**Setting the density of MgSn5O6 (Cm) by varying the pressure**

The task is to find the pressure at which MgSn5O6 (Cm) has a density of 6.46 g/cm³, to within 0.05 g/cm³. Each run uses PBE+D3(BJ) in VASP 6.6.1. Runs can only be done at 0, 3, 6 and 9 GPa. Nothing in between is available.

A first run at 3 GPa gives a value of 6.16 g/cm³.

The value so far is too low. Since pressure raises the density, the next run moves to 6 GPa, which gives 6.46 g/cm³. That is close enough to the target of 6.46 g/cm³, so the search stops here after two runs.